PET-OMAD-S calculations in UPET are run on 12 films with (11-20) faces, one at a time, until one shows a surface energy of 1.0 J/m² within 0.1 J/m². Known mean nearest-neighbour distances from earlier calculations, one per candidate:

```json
[
  {"candidate": "Li2WGeO6(11-20)", "crystal structure": "R-3", "film": "7.6 Å", "mean nearest-neighbour distance (Å)": 1.84},
  {"candidate": "BaAgBi(11-20)", "crystal structure": "P6_3/mmc", "film": "7.4 Å", "mean nearest-neighbour distance (Å)": 3.01},
  {"candidate": "BaLu2Zr(11-20)", "crystal structure": "P-6m2", "film": "5.2 Å", "mean nearest-neighbour distance (Å)": 3.24},
  {"candidate": "Ga3In2As4P(11-20)", "crystal structure": "R3m", "film": "4.1 Å", "mean nearest-neighbour distance (Å)": 2.42},
  {"candidate": "SrPtAs(11-20)", "crystal structure": "P6_3/mmc", "film": "4.2 Å", "mean nearest-neighbour distance (Å)": 2.61},
  {"candidate": "VMoN2(11-20)", "crystal structure": "P-6m2", "film": "7.1 Å", "mean nearest-neighbour distance (Å)": 1.99},
  {"candidate": "S(11-20)", "crystal structure": "Pm-3m", "film": "12.5 Å", "mean nearest-neighbour distance (Å)": 2.45},
  {"candidate": "MoP(11-20)", "crystal structure": "WC type", "film": "8.1 Å", "mean nearest-neighbour distance (Å)": 2.40},
  {"candidate": "Ga3AlAs4(11-20)", "crystal structure": "R3m", "film": "10.0 Å", "mean nearest-neighbour distance (Å)": 2.44},
  {"candidate": "NaBeAs(11-20)", "crystal structure": "P6_3/mmc", "film": "5.7 Å", "mean nearest-neighbour distance (Å)": 2.36},
  {"candidate": "MgZn2O3(11-20)", "crystal structure": "P3m1", "film": "6.4 Å", "mean nearest-neighbour distance (Å)": 1.90},
  {"candidate": "AlIn2Sb2As(11-20)", "crystal structure": "P3m1", "film": "9.0 Å", "mean nearest-neighbour distance (Å)": 2.65}
]
```

Earlier results for films with (11-20) faces show that those with a larger mean nearest-neighbour distance mostly have a lower surface energy. This guides the choice.

The first calculation, for SrPtAs(11-20), gives a surface energy of 0.8 J/m².

The last result is below the target, so S(11-20) follows, whose mean nearest-neighbour distance of 2.45 Å is smaller. It yields 0.3 J/m².

The rule of thumb fails for S(11-20), whose result is further from the target. Since the mean nearest-neighbour distance does not tell the whole story, the search continues. Since the value falls short of the target, we pick MgZn2O3(11-20), with a smaller mean nearest-neighbour distance of 1.90 Å. Its result is 1.2 J/m².

By a linear estimate, the target corresponds to a mean nearest-neighbour distance of about 2.02 Å. The next candidate is VMoN2(11-20), nearest at 1.99 Å, which gives 2.2 J/m².

The result for VMoN2(11-20) moved away from the target, against the rule of thumb, so the mean nearest-neighbour distance is not all that counts. The search continues. To bring the value down, the next choice has a larger mean nearest-neighbour distance: Ga3AlAs4(11-20), with 2.44 Å, giving 0.7 J/m².

The last two results, joined by a straight line, point to a mean nearest-neighbour distance of roughly 2.35 Å. Among those left, NaBeAs(11-20) is closest at 2.36 Å, and its result is 0.9 J/m².

This is the crystal the search was looking for. It took six runs.